It was to be found which of 16 crystals of space group Pnma reaches a density of 7.839 g/cm³, within 0.300 g/cm³. For this, the candidates were calculated one at a time with PBE, using the unnamed plane-wave code.

The following table lists the mean atomic mass of each candidate, as already known:

| candidate | mean atomic mass (u) |
|---|---|
| HC2Cl5 | 25 |
| BN | 12 |
| WGe | 128 |
| Co2Si | 49 |
| TiSi | 38 |
| CrO2 | 28 |
| Al | 27 |
| Sb2S3 | 68 |
| PN | 22 |
| HfSi | 103 |
| PbF2 | 82 |
| Cl | 35 |
| PbO | 112 |
| CdTe | 120 |
| Ge | 73 |
| BaZrS3 | 65 |

Earlier results for crystals of space group Pnma show that those with a higher mean atomic mass mostly have a higher density, and this was used to guide the choice of candidates. The first calculation was done for Sb2S3 and gave a density of 4.255 g/cm³. Too low a result was obtained, and the next candidate, HfSi, was picked for its higher mean atomic mass of 103 u. Its result is 9.989 g/cm³. By a linear estimate through the last two results, the target lies at a mean atomic mass of about 90 u. Among the remaining candidates, PbF2 is closest, at 82 u, and gave 8.004 g/cm³. The tolerance is met, so this is the crystal that was being looked for.